Which biaxial strain in the (001) plane gives VCoSi (Pnma) the strain normal to the plane I wanted

I searched for the biaxial strain in the (001) plane at which the strain normal to the plane of VCoSi (Pnma) comes to 1.25 %, with a tolerance of 0.20 %, running PET-OMAD-S in UPET. For this I'm restricted to runs at -3, -1.5, +1.5 and +3 %.

At -3 % the first calculation gives 2.44 %. So far the value is too high. We know that a crystal that is stretched in a plane usually gets thinner across it, so the next setting I tried was -1.5 %. It gave 1.12 %.

That meets the target within the tolerance, after two runs. For exactly 1.25 %, interpolation between the runs gives about -1.65 %.